Calculations with LDA in VASP were used to establish the share of Hg replaced by Cd at which Zn5Hg3S8 (Pm) attained a lattice parameter c of 12.6632 Å, with a tolerance of 0.0030 Å. The grid of settings comprised 0, 33.3, 66.7 and 100 % only.

The initial setting was 33.3 %, giving 12.7043 Å.
As the first result lay above the target and its dependence on the setting was not yet known, the next run was made at 0 %. This gave 12.7293 Å.
The straight line through the previous two runs crossed the target at about 88 %. At 100 %, the setting nearest to this, the value was 12.6647 Å.
The result met the target of 12.6632 Å within the tolerance, so no further runs were made.